To locate the strain along [11-20] under uniaxial stress that brings the mean nearest-neighbour distance of MgZnGe2O6 (R3) to 1.9227 Å (tolerance 0.0005 Å), we carried out a series of MACE-MPA-0 calculations with MACE. Calculations are available only at the following settings: -2.4, -1.2, 0, +1.2 and +2.4 %.

The search started at 0 % with a result of 1.9212 Å. It is known that stretching a crystal usually moves its atoms apart. As the value so far was too low, the search moved to +1.2 %, where the result was 1.9224 Å. With the target of 1.9227 Å reproduced within the tolerance, the search is complete.